The task: among 10 point defects in crystals that contain zinc, find one with a maximum gap near the Fermi level of 1.02 eV, within 0.05 eV. Each candidate takes an AM05 calculation in SIESTA, run one after another. Here is the distance to the site's neighbours of each candidate, as found in earlier calculations.

```
candidate,crystal structure,defect,mean distance to neighbours (Å)
ZnCd2Te3,P3m1,"In-doped, cell of 24 atoms",2.96
SrZn2P2,P-3m1,"Au-doped, cell of 30 atoms",2.55
Mg2Zn2SeS3,Cm,"25% Ga, +1.6% biaxial strain in the (10-10) plane",2.50
ZnBeO2,I-42d,"Bi-doped, cell of 32 atoms",2.25
Li2ZnCdP2,R3m,"Al-doped, +2% biaxial strain in the (0001) plane, cell of 24 atoms",2.49
ZnCd5Se6,R3,"In-doped, cell of 24 atoms",2.76
ZnWO4,P2/c,"Hf-doped, cell of 24 atoms",2.08
Li4Zn4As3P,P-43m,"In-doped, cell of 24 atoms",2.68
MgZn2CdO4,Pmm2,"In-doped, −3% biaxial strain in the (100) plane, cell of 32 atoms",2.09
ZnO,zinc blende,"Pd-doped, cell of 32 atoms",2.15
```

Earlier results for point defects in crystals that contain zinc show that those with a larger distance to the site's neighbours mostly have a smaller maximum gap near the Fermi level. We use this to guide the choice.

First comes Au-doped SrZn2P2: 0.70 eV. Since the value is too low, the next candidate has a smaller distance to the site's neighbours: Al-doped Li2ZnCdP2 with 2.49 Å, giving 1.01 eV. That is close enough to the target of 1.02 eV, so this crystal is the answer.